### Which of the films that contain magnesium has the wanted electron affinity

Calculations with HSE06@PBE in GPAW, one candidate at a time, should find which of 12 films that contain magnesium has an electron affinity of 1.98 eV within 0.05 eV. The crystal structures come from an earlier relaxation with r2SCAN.

The following table collects the band gap of the candidates, as earlier calculations give it.

| candidate | crystal structure | film | band gap (eV) |
|---|---|---|---|
| MgPbSeS(11-20) | P-6m2 | 5.9 Å | 1.2 |
| MgCdSeS(11-20) | P3m1 | 4.2 Å | 3.7 |
| MgBeHgS3(11-20) | P3m1 | 5.8 Å | 3.1 |
| MgSiO3(001) | C2/c | 4.9 Å | 5.1 |
| MgHgTe2(11-20) | R3m | 6.9 Å | 2.0 |
| MgCd2S3(010) | Imm2 | 6.1 Å | 3.1 |
| MgZn2Se3(010) | Imm2 | 18.3 Å | 2.9 |
| Sr4MgZnN4(100) | Cmmm | 5.4 Å | 1.2 |
| MgPbTeSe(11-20) | R3m | 6.4 Å | 1.3 |
| MgZnSeS(11-20) | P3m1 | 10.0 Å | 3.5 |
| NaMgSb(101) | P4/nmm | 11.8 Å | 1.1 |
| MgZnO2(001) | – | 8 Å, Zn at the surface | 3.1 |

Earlier results for films that contain magnesium guide the search. In these crystals, the electron affinity is mostly smaller when the band gap is larger. For MgCdSeS(11-20), the first candidate, the calculated electron affinity is 3.32 eV. Too high, so we pick a crystal with a larger band gap, namely MgSiO3(001) at 5.1 eV. It yields 1.98 eV. This crystal is therefore the one the search looks for.